Which pressure gives AlB2N3 (Fmm2) the wanted band gap

Goal: a band gap of 2.988 eV for AlB2N3 (Fmm2), within 0.020 eV, by choice of pressure. The runs are done with r2SCAN+rVV10 in the unnamed code. The choice of settings is limited to 0, 1, 2 and 3 GPa.

At 0 GPa, the first calculation yields 3.383 eV. The first result, taken at an end of the range, was too high. This leaves only one direction open. Running with 1 GPa gives 3.236 eV.

A straight line through the last two points hits the target at about 2.7 GPa. At 3 GPa, the closest available, we obtain 2.985 eV. This meets the target of 2.988 eV within the tolerance, and the search stops.